Among 12 crystals that contain tantalum, we look for one with a formation energy of −1.285 eV/atom within 0.090 eV/atom. r2SCAN calculations in VASP 6.6.1 handle one candidate after the other.

Below, we list the mean atomic mass that is already known for each candidate.

```json
[
  {"candidate": "TaNb4P5 (Amm2)", "mean atomic mass (u)": 70.74},
  {"candidate": "NaLiTa2S6 (Cmmm)", "mean atomic mass (u)": 58.42},
  {"candidate": "TaRu (R-3m)", "mean atomic mass (u)": 141.01},
  {"candidate": "LiTaO3 (P4/mbm)", "mean atomic mass (u)": 47.18},
  {"candidate": "ScTaGa2Pt2 (Pmc2_1)", "mean atomic mass (u)": 125.92},
  {"candidate": "Y2TaNbO8 (Immm)", "mean atomic mass (u)": 48.30},
  {"candidate": "ZrTa4C5 (R-3m)", "mean atomic mass (u)": 87.51},
  {"candidate": "ScTaN2 (P6_3/mmc)", "mean atomic mass (u)": 63.48},
  {"candidate": "TaNb2P3 (P2/m)", "mean atomic mass (u)": 76.61},
  {"candidate": "TaReWP3 (Cm)", "mean atomic mass (u)": 107.32},
  {"candidate": "Ta2WMoN4 (P3m1)", "mean atomic mass (u)": 87.21},
  {"candidate": "TiTa2NbN4 (R3m)", "mean atomic mass (u)": 69.84}
]
```

For crystals that contain tantalum, earlier results link a higher mean atomic mass to a higher formation energy in most cases, and the choice of the next candidate follows this trend.

First, we calculate ScTaN2 and obtain −1.885 eV/atom.

The result falls short of the target. We pick TaNb2P3, with a higher mean atomic mass of 76.61 u, and obtain −0.641 eV/atom.

A linear estimate from the last two results places the target near a mean atomic mass of 69.81 u. The closest remaining candidate is TiTa2NbN4, at 69.84 u, which yields −1.282 eV/atom.

This crystal meets the target, and the search ends.